### A search among crystals of space group P6/mmm for a wanted value of shear modulus

The question is which of 12 crystals of space group P6/mmm has a shear modulus of 163.27 GPa, within 9.00 GPa. The shear modulus was calculated for one candidate at a time, with r2SCAN in GPAW 26.7.0. The table below gives the mean nearest-neighbour distance of the candidates, taken from earlier calculations.

| candidate | mean nearest-neighbour distance (Å) |
|---|---|
| YB2 | 2.173 |
| MnB2 | 1.921 |
| SrGa2 | 2.819 |
| ScB2 | 2.053 |
| VB2 | 1.916 |
| HfB2 | 2.046 |
| Zr | 2.989 |
| Ti | 2.698 |
| LaAl3Pd2 | 2.745 |
| Li2Zn | 2.564 |
| WB2 | 1.962 |
| LaAl3Ag2 | 2.807 |

Among crystals of space group P6/mmm, a larger mean nearest-neighbour distance has generally gone together with a lower shear modulus in earlier results. The selection here is guided accordingly.

The first candidate is LaAl3Pd2, with a calculated shear modulus of 57.97 GPa.

The value is too low. Moving to a smaller mean nearest-neighbour distance, the next candidate was YB2, with 2.173 Å, and it gave 157.41 GPa.

With this result, the crystal sought has been found, after two runs.